The question is at which biaxial strain in the (001) plane the mean nearest-neighbour distance of ZnSe (P4/nmm) reaches 2.5081 Å, within 0.0010 Å, and PBE+D3(BJ) calculations in the unnamed code are used to find it. Keep in mind that the available settings are limited to -3, -1.5, 0, +1.5 and +3 %.

The search begins at 0 %, which gives 2.5161 Å. Because stretching a crystal usually moves its atoms apart, a result that is too high points toward -3 %. Running that setting gives 2.5011 Å. From a straight line through the last two runs, the target should be met at around -1.6 %. The closest setting is -1.5 %, and it gives 2.5087 Å. That is within the tolerance of the target, so the search stops here.